This search asks which of 11 crystals of three elements has a volume per atom of 12.13 Å³ to within 0.90 Å³. Candidates are calculated one by one with SCAN, using GPAW.

We already know the mean atomic mass of all candidates. It is listed here.

```
candidate         structure  mean atomic mass (u)
Pb2SeS               P4/mmm                   131
NaZnH3     cubic perovskite                    18
LiInO2                P-6m2                    38
ZrCu2Hg             Heusler                   105
CuAsS2                 P3m1                    51
Ba2SeS               P4/mmm                    96
KNa2Sb              Heusler                    52
Li2InPd               F-43m                    59
GaAlAs2                P2/m                    62
KZnAs                 P-6m2                    60
Cs2HBr               P4/mmm                    87
```

Earlier results for crystals of three elements show that those with a higher mean atomic mass mostly have a larger volume per atom. This guides the choice of candidates.

The first candidate is GaAlAs2, and its volume per atom comes out as 23.39 Å³.

This is too high, so we go to a crystal with a lower mean atomic mass: NaZnH3, whose mean atomic mass is 18 u. It gives 9.50 Å³.

A linear estimate from the last two results places the target near a mean atomic mass of 26 u. The closest remaining candidate is LiInO2, with 38 u. It gives 12.24 Å³.

This crystal is the one we were looking for.